The task: find, among 10 crystals of three elements, a crystal whose density is 8.0 g/cm³ within 0.2 g/cm³. We run PBEsol in VASP, one candidate at a time. We already have the mean atomic mass of each candidate, shown below.

```
candidate	mean atomic mass (u)
GaInAs2 (P1)	83.60
LaAgS2 (P4/mmm)	77.72
Ga3AlN4 (P1)	36.52
AlGa3P4 (Pmm2)	45.01
SrAg4Sb2 (R-3m)	108.95
Ti3AlC2 (P6_3/mmc)	32.43
TiAg2S3 (P3m1)	59.96
BaRh2As2 (I4/mmm)	98.60
Ga2SbP3 (P-6m2)	59.02
Mg2NCl (R-3m)	24.52
```

For crystals of three elements, earlier results point to a pattern: when the mean atomic mass is higher, the density is mostly higher as well. We choose candidates with that in mind.

We start with Mg2NCl: 2.9 g/cm³. That is too low, so the next pick has a higher mean atomic mass: SrAg4Sb2, at 108.95 u. It gives 8.0 g/cm³. That matches the target 8.0 g/cm³ within the tolerance, so this is the crystal we wanted.